The aim is a lattice parameter c of 24.93 Å for SrSnS3 (R3m), within 0.03 Å, and the setting to vary is the pressure. Each run is a PBE calculation in CP2K. I can only run the calculation at 0, 1, 2 and 3 GPa, so I will restrict the search to these settings.

I begin at 2 GPa, which gives 25.10 Å. So far the result is too high, and I know that pressure usually shortens the lattice parameters. That points me to 3 GPa. It gives 24.94 Å. That meets the target 24.93 Å within the tolerance, and I stop.